We have been determining, by calculation with PET-OMAD-S in UPET, which share of Ti replaced by Sc gives Ti4Si3Ge (Cmmm) a lattice parameter a of 7.75 Å to within 0.03 Å. The calculations could only be carried out at 0, 6.25, 12.5 and 25 %, so the answer has to be read from these settings.

The first run, at 0 %, gave 7.26 Å. After the first run, made at an extreme of the range, came out too low, the direction of the search was fixed, and the following run at 6.25 % produced 7.35 Å. The value moved toward the target but did not reach it, so we pushed on to 12.5 % and obtained 7.48 Å. Drawing a straight line through the two most recent results puts the target near 25.5 %. We therefore chose 25 %, which is as close as the settings allow, and found 7.76 Å. Since this is within the tolerance, the search was complete.

All of the runs described above appear in the next table, listed in the sequence in which they were made.

| share replaced (%) | a (Å) |
|---|---|
| 0 | 7.26 |
| 6.25 | 7.35 |
| 12.5 | 7.48 |
| 25 | 7.76 |